The question addressed here is which strain along [110] under uniaxial stress yields a volume per atom of 12.76 Å³ for Sr2TiSnO6 (Fm-3m), within 0.01 Å³. It is answered by PBEsol calculations in VASP. Runs are possible at -1.2, 0, +1.2 and +2.4 % only, and no other settings were considered.

A first run at 0 % gives 12.61 Å³. It is known that stretching a crystal usually gives it more volume. With the value so far too low, +2.4 % was therefore calculated next, giving 12.76 Å³. The result therefore agrees with the target of 12.76 Å³ within the tolerance, so no further runs were made. In total, two runs were required.